Among 8 crystals of space group Fd-3m, we seek one whose effective electron mass equals 0.191 mₑ within 0.030 mₑ, evaluating the candidates one after another with PBE in CP2K 2026.2. All structures had previously been relaxed with PBEsol, a different method from the one used for the properties. The table below gives the minimum direct gap of each candidate, taken from earlier calculations.

```
candidate  minimum direct gap (eV)
Ta2Cd2O7                      2.65
La2Zr2O7                      3.97
Ta2Hg2O7                      1.28
V2Cd2O7                       1.78
Nb2Cd2O7                      2.48
Cd2Sb2O7                      0.54
La2Ti2O7                      2.87
La2Hf2O7                      4.60
```

Among crystals of space group Fd-3m, a larger minimum direct gap has mostly gone with a larger effective electron mass in earlier results, which helped direct the search. The first candidate is Nb2Cd2O7, whose effective electron mass comes out as 0.328 mₑ. To bring the result down, we choose a crystal with a smaller minimum direct gap, V2Cd2O7 at 1.78 eV, which gives 0.701 mₑ. With V2Cd2O7, the result moves away from the target despite the rule of thumb, so the minimum direct gap is not the only factor. The search goes on. To bring the result down, we choose a crystal with a smaller minimum direct gap, Cd2Sb2O7 at 0.54 eV, which gives 0.172 mₑ. This is the crystal that was sought, and the search ends here.